Locating the pressure at which Pt (fcc) attains a prescribed Drude plasma energy

We ask what pressure brings the Drude plasma energy of Pt (fcc) to 9.46 eV, allowing a deviation of 0.03 eV. The answer is sought through calculations with PBE in Elk 10.4.9. The crystal structures used here had been relaxed beforehand with PBEsol. It should be kept in mind that the available settings are restricted to 0, 5, 10 and 20 GPa, and no calculation can be performed between or beyond them.

The search opens with a run at 5 GPa, which gives 9.03 eV. Being too low, this calls for a change of setting, but its direction cannot be told from one run. A second run at 10 GPa gives 9.18 eV.

A straight line through the last two runs reaches the target at about 19.3 GPa. The nearest available setting is 20 GPa, which gives 9.47 eV. That is close enough to 9.46 eV, so no further run is needed.